Goal: an electron affinity of 2.712 eV, within 0.040 eV. Candidates: 8 films with (11-20) faces that contain germanium. Method: r2SCAN in GPAW, one candidate per run. The structures come from an earlier relaxation with PBE. We already have the band gap of each candidate from earlier calculations. They are listed below.

| candidate | crystal structure | film | band gap (eV) |
|---|---|---|---|
| CdGe2Te3(11-20) | – | 13 Å, Cd at the surface | 0.641 |
| Ge2PbTe3(11-20) | – | 13 Å, Pb at the surface | 0.678 |
| Ge2SnTe3(11-20) | – | 13 Å, Sn at the surface | 0.321 |
| SiGe3(11-20) | P3m1 | 4.0 Å, H-capped | 2.912 |
| Ge(11-20) | R-3 | 17.5 Å, H-capped | 0.159 |
| GeTe(11-20) | R3m | 12.7 Å | 0.825 |
| SiGe(11-20) | wurtzite | 9.9 Å, H-capped | 1.601 |
| BeGeAsP(11-20) | R3m | 9.5 Å | 0.216 |

We choose by band gap. For films with (11-20) faces that contain germanium, a larger band gap has mostly gone with a smaller electron affinity.

1. CdGe2Te3(11-20) is calculated first. Its electron affinity is 4.155 eV.
2. Above the target. The next candidate, SiGe3(11-20), has a larger band gap of 2.912 eV. It gives 2.734 eV.

The result meets 2.712 eV. This is the crystal we sought, found after two runs.